We wish to know the pressure at which the mean nearest-neighbour distance of ZrTi3Si4 (Pm) comes to 2.4648 Å, give or take 0.0020 Å. Calculations with LDA, carried out in VASP 6.6.1, will settle the question. The settings at which a run can be made are 0, 2, 4 and 8 GPa, and none besides.

At 0 GPa the calculation gives 2.4832 Å.

As the current value is too high and pressure usually brings the atoms closer together, the search moves to 4 GPa. This gives 2.4641 Å. This meets the target of 2.4648 Å within the tolerance, and the search ends after two runs.